We want the minimum direct gap of AlGaInN3 (P3m1) to be 1.783 eV, within 0.005 eV. The question is which biaxial strain in the (0001) plane gives this. Calculations with HSE06@PBE in GPAW 26.7.0 answer it. The structures used here come from an earlier relaxation with PBEsol. The allowed settings are -1.5, -0.75, 0, +0.75 and +1.5 %. We cannot run a calculation at any other setting.

At 0 %, the first calculation gives 1.861 eV. The value exceeds the target. A second point is needed to see the trend. At -0.75 % we get 1.830 eV. Fit a straight line to the last two points. The target falls at about -1.89 %. So the next run is at -1.5 %. It gives 1.785 eV. This is within the tolerance, so the search ends.